I wanted to find the biaxial strain in the (0001) plane at which BiSbTe2S (R3m) has a volume per atom of 28.407 Å³, give or take 0.050 Å³, and used LDA in SIESTA 5.4.2 to get there. For this I'm restricted to runs at -2, -1, 0, +1 and +2 %.

I started at +2 % and got 29.144 Å³. At this point the value is too high. Since stretching a crystal usually gives it more volume, I moved to +1 %, which gave 28.912 Å³. A straight line through the last two runs reaches the target at about −1.2 %. The nearest setting I can use is −1 %, which gives 28.410 Å³. That meets the target within the tolerance, after three runs.